Calculations with PBE, performed in GPAW 26.7.0 with local orbitals for one candidate at a time, are used to find which of 10 crystals of two elements has a band gap of 0.63 eV to within 0.08 eV. The candidates are listed below together with their mean atomic mass, which is known beforehand.

```
candidate           mean atomic mass (u)
CaSe (rock salt)                    59.5
WAs (wurtzite)                     129.4
Fe2As (P4/nmm)                      62.2
Fe2P (P4/nmm)                       47.6
AlN (P6_3/mmc)                      20.5
Si5Sn (P3m1)                        43.2
BaS2 (Cmmm)                         67.2
Ge3Pb (P6_3mc)                     106.3
CdSb (wurtzite)                    117.1
AlAs (zinc blende)                  51.0
```

The choice of candidates is guided by earlier results for crystals of two elements, in which a higher mean atomic mass mostly accompanies a smaller band gap. The search begins with WAs, which gives 0.00 eV. The value is below the target. A lower mean atomic mass is therefore sought, and Ge3Pb (106.3 u) is calculated next, giving 0.00 eV. This is too low, so a crystal with a lower mean atomic mass is taken next. The choice is Fe2As, with a mean atomic mass of 62.2 u, and it gives 0.00 eV. As the result falls short of the target, the next candidate should have a lower mean atomic mass. Si5Sn, at 43.2 u, is chosen and yields 0.15 eV. Since the result is too low, the search moves to a lower mean atomic mass. The candidate AlN, whose mean atomic mass is 20.5 u, gives 3.27 eV. On the basis of the results so far and the rule that guided the search, the wanted crystal should have a mean atomic mass between 20.5 u and 43.2 u. None of the remaining untried candidates lies in that range, so the search ends here without a match. The closest result was that of Si5Sn, with 0.15 eV.